Among 14 crystals that contain rubidium, we look for a crystal whose formation energy equals -1.44 eV/atom within 0.06 eV/atom. Each candidate is calculated in turn with LDA in VASP. For each candidate, the volume per atom is known from earlier calculations and appears in the table below.

| candidate | volume per atom (Å³) |
|---|---|
| RbYTe2 (R-3m) | 34.7 |
| Rb4Ca3CdCl12 (Im-3m) | 27.9 |
| RbKGe2O3 (R-3m) | 18.5 |
| RbLaF4 (R-3m) | 17.6 |
| RbKPb2O3 (R-3m) | 22.0 |
| RbCuPb2Cl6 (P4/mmm) | 31.2 |
| CsRb3WSeO6 (P3) | 22.0 |
| CsRb4 (C2/m) | 80.8 |
| Cs3RbWSeO6 (P3) | 23.3 |
| Rb2CdSe2O6 (R-3m) | 16.2 |
| RbVMnO6 (Imma) | 12.4 |
| RbKSn2O3 (R-3m) | 20.8 |
| RbAgF3 (cubic perovskite) | 15.4 |
| RbCuF3 (cubic perovskite) | 12.6 |

For crystals that contain rubidium, earlier results link a larger volume per atom to a higher formation energy in most cases, which directs the search. The first candidate, RbLaF4, gives -3.93 eV/atom. This is too low, so we turn to a crystal with a larger volume per atom: RbYTe2, with 34.7 Å³, gives -1.42 eV/atom. This crystal is the one sought, and the search ends.